## Search among crystals of space group P4/mmm for a target formation energy

Candidates: 11 crystals of space group P4/mmm. Wanted: a formation energy of -0.6200 eV/atom, allowing 0.1000 eV/atom. Each is calculated in turn with PBE in CP2K 2026.2.

Previously calculated mean nearest-neighbour distance per candidate:

```
candidate  mean nearest-neighbour distance (Å)
YPbPSe                                    2.96
Ca2TiTaO6                                 2.11
Ge2TeS                                    2.89
LaPt2Sn                                   3.07
SrCaH4                                    2.43
Sr2TiNbO6                                 2.15
MnFeNi2                                   2.53
LiZr2BiO6                                 2.23
Ag3SeS2                                   2.87
Sr2TaAlO6                                 2.10
Zr2CN                                     2.32
```

For crystals of space group P4/mmm, a larger mean nearest-neighbour distance has mostly gone with a higher formation energy in earlier results. This guides the choice here.

Began with Ge2TeS and got -0.0682 eV/atom. That is above the target. Moved to a smaller mean nearest-neighbour distance with Ag3SeS2, at 2.87 Å. Result: 0.2660 eV/atom. Ag3SeS2 breaks the rule of thumb, moving away from the target. So the mean nearest-neighbour distance does not settle the matter by itself. Carrying on. Result above target. Next candidate MnFeNi2, whose mean nearest-neighbour distance of 2.53 Å is smaller. It gives -0.0850 eV/atom. Since the last result is too high, tried SrCaH4 (a smaller mean nearest-neighbour distance, 2.43 Å) and got -0.5331 eV/atom. Match found: this is the crystal that was looked for. Search closed.